The aim is to find the biaxial strain in the (010) plane at which the volume per atom of Zn2As2O7 (C2/m) reaches 12.609 Å³, within 0.020 Å³. This is determined by calculations with PET-OMat-S in UPET. Runs can be performed at -2, -1, 0, +1 and +2 %, and at no other setting.

The first run, at 0 %, gives 12.489 Å³.

It is known that stretching a crystal usually gives it more volume. As the value was too low, the search moved to +2 %, and the result was 12.722 Å³.

From a straight line through the two latest runs, the target lies at about +1.0 %. The nearest setting available is +1 %. It gives 12.602 Å³.

The deviation from the target is within the tolerance. The search therefore ends.